For NaLiO (P4/nmm), the band gap is to be brought to 3.41 eV, within 0.01 eV, by choosing the biaxial strain in the (001) plane. Calculations with PBEsol in VASP 6.6.1 at different settings settle the question. Calculations are available only at -2.4, -1.6, -0.8 and 0 %, so the answer has to be chosen from among these settings.

We begin at -1.6 % and obtain 3.46 eV. This is too high, and with a single run it is not clear which way to go, so a second run is made at -2.4 %. It gives 3.51 eV. On a straight line through the last two points, the target lies at about -0.80 %. The closest setting we can use is -0.8 %, and there the result is 3.41 eV. The result agrees with 3.41 eV to within the tolerance, and no further runs are needed.